### Screening crystals that contain oxygen by band gap

Which of the 10 crystals that contain oxygen reaches a band gap of 0.8 eV, within 0.1 eV, follows from calculations with PBE in the unnamed plane-wave code, run for one candidate at a time. Earlier calculations provide the formation energy of every candidate. The table shows these values.

```
candidate	formation energy (eV/atom)
CaZr2PbO6 (Cmmm)	-2.8274
ScAlGaBiO6 (R3)	-2.2859
AlInHgSe2O2 (C2)	-1.0387
Zr2HfSnO8 (Pmm2)	-2.9072
CuO (P4_2/mmc)	-0.5706
Si2N2O (Cmc2_1)	-1.6073
NbTeO (Cmmm)	-1.1965
Ce2SiSnO8 (I-4m2)	-2.6695
TaAgO3 (Fd-3m)	-1.9509
ReMoO6 (P2/m)	-1.7570
```

Earlier results for crystals that contain oxygen show that those with a higher formation energy mostly have a smaller band gap. This guides the choice of candidates.

1. The first result, for ScAlGaBiO6, is 3.1 eV.
2. That is too high, so the next candidate has a higher formation energy: AlInHgSe2O2, with a formation energy of -1.0387 eV/atom. It gives 0.8 eV.

This crystal is the one the search looks for, so the search stops here.